This search looks for the strain along [100] under uniaxial stress at which the uniaxial stress of Fe5CoNi2B8 (Pm) equals 2.007 GPa within 0.400 GPa. Each run is a PBEsol calculation in VASP. Runs are possible at -2, -1, +1 and +2 %, and at no settings outside this list.

I start at -2 %, which gives -3.065 GPa. At this point the result was too low. It is known that more stretching needs more tensile stress, so the next run used -1 % and gave -1.618 GPa. Still short of the target, I go further in the same direction, to +2 %, which gives 4.216 GPa. A straight line through the last two runs reaches the target at about +0.9 %. The nearest available setting is +1 %, which gives 2.081 GPa. The value is within the tolerance, which completes the search in four runs.